Candidates are drawn from 10 crystals of space group P3m1, and for each in turn the density is calculated with PET-OMAD-S in UPET 0.3.1. The aim is a value of 2.6 g/cm³, within 0.2 g/cm³. Each candidate's mean atomic mass, known beforehand, is given in the table below.

| candidate | mean atomic mass (u) |
|---|---|
| HfSi5C6 | 33 |
| PdPtPbSb | 158 |
| GaB3Sb2N2 | 47 |
| Si5C | 25 |
| GaInAsP3 | 59 |
| Pd4Te5Se3 | 108 |
| Zn2Cd4Te3Se3 | 100 |
| Mg4WSiO8 | 31 |
| InAuSe2 | 117 |
| ScAlInN3 | 38 |

In earlier results for crystals of space group P3m1, those with a higher mean atomic mass have mostly shown a higher density. The search makes use of this. HfSi5C6 is taken first. Its density is 4.8 g/cm³. The result exceeds the target. The next candidate is therefore Si5C, whose mean atomic mass is lower at 25 u, and it yields 2.6 g/cm³. With 2.6 g/cm³, Si5C satisfies the target of 2.6 g/cm³, after two runs.